**Finding the biaxial strain in the (001) plane that gives GaInAs2 (P-4m2) a wanted density**

We want to find the biaxial strain in the (001) plane at which GaInAs2 (P-4m2) attains a density of 5.104 g/cm³, to within 0.008 g/cm³. This is done with a series of calculations using revPBE in GPAW 26.7.0. A run is possible at each of -1.5, -0.75, 0, +0.75 and +1.5 %, and these are the only settings we can use.

The search opens with a run at -0.75 %, and the result is 5.143 g/cm³.

The result up to this point is too high. It is known that stretching a crystal usually lowers its density, so the setting has to be shifted accordingly, and with 0 % the calculation gives 5.101 g/cm³.

This lies within the tolerance of the target, so the search ends here.

The runs, interpolated, put the setting for exactly 5.104 g/cm³ at approximately -0.054 %.